## The pressure that gives CsLuC2O6 (C2/c) a chosen density

At which pressure does the density of CsLuC2O6 (C2/c) reach 5.641 g/cm³? A deviation of 0.090 g/cm³ is allowed. The runs use PBEsol in GPAW 26.7.0. The settings at which a calculation may be performed are restricted to 0, 5, 10 and 20 GPa.

A first calculation at 0 GPa gives 4.724 g/cm³.

So far the result was too low. It is known that pressure raises the density. That pointed to 10 GPa as the next setting. The run gave 5.910 g/cm³.

The target lies between the results at 0 GPa and 10 GPa. So the next run is at 5 GPa, between them. It gives 5.594 g/cm³.

The target is 5.641 g/cm³, and this is within the tolerance. We stop here.

The runs can be interpolated. They place the exact value of 5.641 g/cm³ near 5.74 GPa.